At what strain along [001] under uniaxial stress does the band gap of BaO2 (I4/mmm) come to 2.723 eV, to within 0.004 eV? I looked for it with r2SCAN, run in the unnamed plane-wave code. The runs are limited to -0.75, 0, +0.75 and +1.5 %.

At 0 %, the first result is 2.692 eV. That is too low. One run doesn't show which way to go, so I made a second one at −0.75 %. It gives 2.663 eV. Drawing a straight line through the last two points puts the target near +0.80 %. The nearest setting I can use is +0.75 %. It gives 2.721 eV. This one is within the tolerance. The search is finished.